Calculations with PBE+D3(BJ), run in VASP, are used to locate the biaxial strain in the (001) plane at which the effective electron mass of AuBr (P4_2/ncm) comes to 0.922 mₑ, with a tolerance of 0.020 mₑ. Calculations are available at -2.4, -1.2, 0, +1.2 and +2.4 % and at no other settings.

A first calculation is made at 0 % and returns 0.722 mₑ. With only one value, and that one below the target, the direction of the next step is not yet known. A run at +1.2 % is therefore added, giving 0.809 mₑ.

Drawing a straight line through the two latest points, one expects the target at roughly +2.8 %. At +2.4 %, the nearest setting available, the calculation gives 0.923 mₑ. The target of 0.922 mₑ is thereby met within the tolerance, after three runs in all.

All runs described above are collected in the following table, in the order in which they were carried out.

| strain (%) | electron mass (mₑ) |
|---|---|
| 0 | 0.722 |
| 1.2 | 0.809 |
| 2.4 | 0.923 |